At what share of H replaced by I is the bulk modulus of LiH (rock salt) 23.3 GPa, to within 0.2 GPa? We find out with PBEsol calculations in VASP 6.6.1. Runs are possible only at 0, 25, 50, 75 and 100 %.

The first try uses 100 % and yields 22.7 GPa. The opening run takes an extreme setting. Its value comes out too low, so only the settings on one side stay in play. Next is 75 %, which gives 22.8 GPa. The result moves closer but still misses the target. A run further on, at 25 %, gives 26.3 GPa.

The target lies between the results at 25 % and 75 %, so the next run uses 50 %, between the two. It gives 23.4 GPa. The result is close enough to the target of 23.3 GPa. The search stops here. The runs, interpolated, place exactly 23.3 GPa at roughly 54.2 %.